To identify the strain along [0001] under uniaxial stress giving a uniaxial stress of 2.8 GPa (tolerance 0.7 GPa) for Al3Pt2 (P-3m1), we performed HSE06 calculations in VASP at several settings. Runs are available at -2.4, -1.2, +1.2 and +2.4 % and at no other settings.

Starting at +2.4 %, we obtain 5.8 GPa.

The current value is too high. As more stretching needs more tensile stress, the appropriate next setting is +1.2 %, and this yields 3.1 GPa.

With the target of 2.8 GPa now matched within the tolerance, the search ends after two runs.